Which of 9 crystals that contain nitrogen has a band gap of 2.16 eV, within 0.09 eV? Candidates are calculated one at a time with PBEsol in VASP. The table gives the known mean atomic mass for every candidate.

```
candidate,mean atomic mass (u)
TaNb3N4 (C2/c),64
Ti2N2O (Cc),28
Sc5GaN6 (Amm2),32
Zr3Hf2NbN6 (P3m1),67
AlGaB2N4 (R3m),22
Ga3AsPN (Cm),55
Ti4MoN5 (C2/m),36
Sr2HgN2 (I4/mmm),81
Al4Ga4SbN7 (Cm),38
```

For crystals that contain nitrogen, earlier results link the mean atomic mass to the band gap. Those with a higher mean atomic mass mostly have a smaller band gap. The search makes use of this trend.

The first candidate is Ga3AsPN, with a band gap of 0.00 eV. The result is below the target. A lower mean atomic mass is chosen next: AlGaB2N4, with 22 u, which gives 2.58 eV. A straight line through the last two results puts the target at a mean atomic mass of about 27 u. Of the remaining candidates, Ti2N2O comes nearest, with 28 u. It gives 1.39 eV. The search ended without a match after three runs. Based on the results so far and the search rule, the sought crystal should have a mean atomic mass between 22 u and 28 u. None of the untried candidates falls in this range. The closest result was that of AlGaB2N4, with 2.58 eV.